Locating a prescribed refractive index at 589 nm with excitons within crystals that contain nitrogen

The task is to find a crystal with a refractive index at 589 nm with excitons of 2.20, within 0.03, among 12 crystals that contain nitrogen. Each candidate is calculated separately with HSE06+BSE in VASP. The crystal structures had been relaxed beforehand with a different method, HSE06.

The following table gives the energy of the first bright exciton of the candidates. The values come from earlier calculations.

```
candidate          first bright exciton (eV)
Li6NCl3 (P-3m1)                        2.861
ScN (zinc blende)                      3.312
CaNbNO2 (P4mm)                         2.860
MgCN2 (I-42d)                          4.478
Si5SnN8 (Pm)                           4.131
SiC2N4 (Pn-3m)                         4.236
SrNbNO2 (P4mm)                         3.095
SiC3N4 (Pm)                            3.997
ZnCN2 (I-42d)                          4.478
Li6I3N (P-3m1)                         2.774
AsNO (I2_12_12_1)                      3.744
PNO (I2_12_12_1)                       6.021
```

Among crystals that contain nitrogen, a higher energy of the first bright exciton has in earlier results mostly gone together with a lower refractive index at 589 nm with excitons. The search draws on this tendency.

The search starts with ScN. The result is 2.64.

This is too high, so a crystal with a higher energy of the first bright exciton comes next. It is PNO, with an energy of the first bright exciton of 6.021 eV, and it gives 1.81.

This is too low, so a crystal with a lower energy of the first bright exciton comes next. It is AsNO, with an energy of the first bright exciton of 3.744 eV, and it gives 2.03.

The search ends without a match. On the results so far and the rule that guided the search, the wanted crystal should have an energy of the first bright exciton between 3.312 eV and 3.744 eV. None of the untried candidates lies in that range. The closest result was that of AsNO, at 2.03.